**The formation energy we want: a search through crystals that contain aluminium**

Among 12 crystals that contain aluminium, I look for one with a formation energy of −0.341 eV/atom, within 0.060 eV/atom, calculating one candidate at a time with PBEsol in Quantum ESPRESSO 7.5.

The table below lists the volume per atom of each candidate from earlier calculations.

```
candidate   structure  volume per atom (Å³)
Sc2AlInN4        Cmmm                 10.82
Al2Ga3InN6      P-4m2                 11.68
Al3Sb2As         P3m1                 26.97
AlGa2BN4           Pm                  9.68
Ta5Al2C3         R-3m                 13.46
GaAlSb2           R3m                 28.88
Al3Ir            R-3m                 15.07
Al3NiCu          P3m1                 13.92
Ti4AlN3      P6_3/mmc                 11.05
Al3SbAs2        I-4m2                 24.86
Al2BiAs           R3m                 27.14
YScAl2O6        P-3m1                 10.95
```

The choice follows a trend from earlier results for crystals that contain aluminium: a larger volume per atom mostly comes with a higher formation energy.

I start with Al2Ga3InN6, which gives −0.770 eV/atom. The value is too low. Next is Al3Ir, with a larger volume per atom of 15.07 Å³, and it gives −0.332 eV/atom. This meets the target −0.341 eV/atom within the tolerance, and the search ends with this crystal.